# Screening crystals of four elements for a target formation energy

Among 10 crystals of four elements, I looked for one with a formation energy of -1.6784 eV/atom within 0.0600 eV/atom, calculating the formation energy with PBE in CP2K for one candidate at a time.

The volume per atom of every candidate is known from earlier calculations and is given in the following table.

| candidate | volume per atom (Å³) |
|---|---|
| TiAl2Co2W (Imm2) | 13.4 |
| AlGa2In3Sb6 (P1) | 33.4 |
| Sc2AlInN4 (I4/mmm) | 11.3 |
| La2YAlO6 (Pm) | 17.3 |
| HfSeSN2 (I-4m2) | 16.0 |
| HfTiCO (P4/mmm) | 11.0 |
| Na2ZnGeO4 (Pmm2) | 11.1 |
| NbCrMo2N4 (P-3m1) | 9.9 |
| ScTaAlAs (Pm) | 17.6 |
| Ga5Sb2As2P (R3m) | 25.9 |

For crystals of four elements, previous results indicate that the formation energy is mostly higher when the volume per atom is larger. This guided my selection. I started the search with HfSeSN2, whose formation energy came out as -0.1536 eV/atom. With the result too high, I selected HfTiCO, which has a smaller volume per atom of 11.0 Å³. It yielded -1.7105 eV/atom. This matches the target of -1.6784 eV/atom within the tolerance, so the search ended here after two runs.